### Matching a wanted substitution energy among point defects in crystals that contain cadmium

We have 12 point defects in crystals that contain cadmium and want one with a substitution energy of 0.479 eV, give or take 0.070 eV. Each candidate gets its own PET-OMAD-S calculation in UPET 0.3.1.

The table below shows the change in volume per atom of every candidate, taken from earlier calculations.

| candidate | crystal structure | defect | change in volume (%) |
|---|---|---|---|
| MgSc6CdC2 | Fm-3m | Ga-doped, cell of 40 atoms | −1.00 |
| MgZn2CdS4 | P3m1 | Al-doped, cell of 32 atoms | −1.27 |
| CdGeP2 | I-42d | Mg-doped, cell of 32 atoms | −0.14 |
| CdGeAs2 | I-42d | Ga-doped, cell of 32 atoms | −0.19 |
| HfCdAu2Sn2 | R3m | P-doped, cell of 24 atoms | 0.37 |
| Li2ZnCdF6 | R3 | Pb-doped, cell of 40 atoms | 7.39 |
| Cd8Au5 | I-43m | Zn-doped, cell of 26 atoms | −0.19 |
| ZnCdTe2 | P-4m2 | Hg-doped, cell of 32 atoms | 1.31 |
| Cd2SnSeS2 | I4mm | Ga-doped, cell of 30 atoms | −1.74 |
| TiCd2SnO6 | R3 | Sb-doped, cell of 40 atoms | 0.68 |
| Zn5CdS6 | P3m1 | Br-doped, cell of 36 atoms | 2.15 |
| Cd6Se5S | Cm | Br-doped, cell of 36 atoms | 1.16 |

The search draws on a trend in earlier results for point defects in crystals that contain cadmium. Those with a larger change in volume per atom mostly show a higher substitution energy.

First up is Pb-doped Li2ZnCdF6, yielding 3.604 eV. That is too high, so we pick a crystal with a smaller change in volume per atom: Hg-doped ZnCdTe2, with 1.31 %. It gives 0.524 eV. That matches the target of 0.479 eV, and the search ends after two runs.